For 14 crystals that contain tellurium, the maximum zone-centre phonon frequency without LO shift is computed one by one with SevenNet-l3i5 using SevenNet 0.13.0, until a value of 469.05 cm⁻¹ within 30.00 cm⁻¹ is found. For each candidate, the mean atomic mass is available in advance, as shown below.

| candidate | structure | mean atomic mass (u) |
|---|---|---|
| MgHg2Te3 | I-4m2 | 134.7 |
| ZnPbTe2 | P3m1 | 131.9 |
| Sr2PtTeO6 | I4/m | 59.4 |
| Ca2SnTeO6 | C2/m | 42.2 |
| Cd4TeSeS2 | Cm | 90.0 |
| BaNaLaTeO6 | F-43m | 52.3 |
| SnTeO5 | Amm2 | 46.6 |
| CdCu2SnTe4 | Ama2 | 108.6 |
| MgGe2TeO6 | Fm-3m | 39.3 |
| AlInCu2Te4 | I-4 | 97.4 |
| Zn3PbTe2Se2 | Pm | 102.1 |
| Cd7Te2Se2S3 | Imm2 | 92.6 |
| Li2SnTeO6 | R3 | 35.6 |
| Hg4TeSe3 | Cmmm | 145.9 |

The choice is guided by earlier results for crystals that contain tellurium, in which the maximum zone-centre phonon frequency without LO shift is mostly lower where the mean atomic mass is higher.

1. For MgGe2TeO6, the first candidate, a maximum zone-centre phonon frequency without LO shift of 865.41 cm⁻¹ is calculated.
2. Too high a value calls for a higher mean atomic mass, and Cd7Te2Se2S3, with 92.6 u, is calculated next, yielding 261.51 cm⁻¹.
3. Since the result is too low, a lower mean atomic mass is required. The candidate Sr2PtTeO6 (59.4 u) gives 469.90 cm⁻¹.

The search is ended here, since this crystal is the one sought. It was found after three runs.